Which of these 9 crystals that contain potassium has an effective electron mass of 3.35 mₑ, to within 0.05 mₑ? We work through them one at a time with TPSS in VASP 6.6.1. The crystal structures were relaxed beforehand with PBEsol, not with the method used for these values.

Earlier calculations give the band gap for each candidate, as listed below.

```
candidate	structure	band gap (eV)
K2PtI4	P4/mmm	1.342
K2PtIBr3	Amm2	1.423
K4Ag2BiAs	Amm2	1.168
K2PtI2Br2	Cmmm	1.271
K5PS4Cl2	Amm2	3.088
K2PtI3Br	Amm2	1.331
KLiTa2O6	R32	2.649
KNaMg2As2	P4mm	1.208
K3Mo2ClO7	P6_3/mmc	3.510
```

Earlier results for crystals that contain potassium show that those with a larger band gap mostly have a larger effective electron mass. We use this to guide the choice among the candidates.

We start with K4Ag2BiAs, which gives 0.27 mₑ. Since we fell short, we look for a larger band gap. K3Mo2ClO7, at 3.510 eV, gives 3.33 mₑ. This is close enough to the target of 3.35 mₑ, and the search ends with this crystal after two runs.